We searched 9 crystals of space group I4/mcm that contain tellurium for one with a minimum direct gap of 0.689 eV, within 0.040 eV, computing the minimum direct gap of each candidate in turn with PBEsol in the unnamed plane-wave code.

From earlier calculations, the candidates have the following values of volume per atom.

```json
[
  {"candidate": "KInTe2", "volume per atom (Å³)": 33.3},
  {"candidate": "RbInTe2", "volume per atom (Å³)": 35.3},
  {"candidate": "RbLuTe2", "volume per atom (Å³)": 36.9},
  {"candidate": "NaInTe2", "volume per atom (Å³)": 30.1},
  {"candidate": "KLuTe2", "volume per atom (Å³)": 34.6},
  {"candidate": "LuTlTe2", "volume per atom (Å³)": 32.4},
  {"candidate": "InTlTe2", "volume per atom (Å³)": 31.5},
  {"candidate": "ScTlTe2", "volume per atom (Å³)": 31.7},
  {"candidate": "YTlTe2", "volume per atom (Å³)": 32.3}
]
```

For crystals of space group I4/mcm that contain tellurium, earlier results show a larger minimum direct gap mostly where the volume per atom is larger, so this trend guides the search. Starting with LuTlTe2, we obtain 0.913 eV. Since the result is too high, we chose ScTlTe2, whose volume per atom is smaller at 31.7 Å³, and obtained 0.939 eV. The outcome for ScTlTe2 runs against the rule of thumb, showing that the volume per atom does not account for everything. The search continued. Since the result is too high, we chose NaInTe2, whose volume per atom is smaller at 30.1 Å³, and obtained 0.710 eV. This is within the tolerance, so the crystal sought has been found after three runs.